### Maximum gap near the Fermi level of SrSnO3 (Imma) as a function of share of O replaced by S

The aim here is to find the share of O replaced by S at which SrSnO3 (Imma) has a maximum gap near the Fermi level of 2.82 eV, within 0.04 eV. The maximum gap near the Fermi level was calculated with MGGAC in VASP 6.6.1. Before these calculations, the structures were relaxed with a different method, HSE06. Runs could be performed only at 0, 2.78, 4.17 and 16.67 %.

A first run at 0 % gives 3.19 eV.

Because the first run was made at an extreme setting and its value came out too high, the search can move in one direction only. With 4.17 %, the result is 2.75 eV.

The results at 0 % and 4.17 % bracket the target. A run at 2.78 %, in between, yields 2.84 eV.

With this, the target of 2.82 eV is met within the tolerance, and the search is finished after three runs.

All of the runs described in this section are summarized below, in the sequence in which they were performed.

| share replaced (%) | max. gap near the Fermi level (eV) |
|---|---|
| 0 | 3.19 |
| 4.17 | 2.75 |
| 2.78 | 2.84 |